The question considered here is which of 11 crystals of space group I-4m2 has a transverse speed of sound of 2.15 km/s, within 0.10 km/s. The transverse speed of sound is calculated for one candidate at a time with PBEsol in the unnamed plane-wave code.

Each candidate is listed below with its mean atomic mass, a quantity already known:

| candidate | mean atomic mass (u) |
|---|---|
| Ga2InAs3 | 79.8 |
| TiTaNb2C4 | 57.8 |
| AlGa2In2N5 | 46.6 |
| GaIn2Sb3 | 110.8 |
| AlCu2Pt | 87.3 |
| In5Bi2P3 | 108.5 |
| AlGa2N3 | 34.7 |
| BaMgAgGe2 | 83.0 |
| In2CuAsS2 | 72.0 |
| WMoC | 97.3 |
| GaIn2Sb2P | 95.6 |

For crystals of space group I-4m2, previous results indicate that the transverse speed of sound is mostly lower where the mean atomic mass is higher. The choice of the next candidate is based on this trend.

For Ga2InAs3, the first candidate, the calculation yields 2.55 km/s.

A higher mean atomic mass is called for, as the last value was too high. For AlCu2Pt, with a mean atomic mass of 87.3 u, the calculation gives 2.27 km/s.

On a linear estimate from the two most recent results, the target corresponds to a mean atomic mass near 90.5 u. The closest remaining candidate is GaIn2Sb2P, at 95.6 u. Its result is 2.22 km/s.

This crystal is the one sought, and the search concludes after three runs.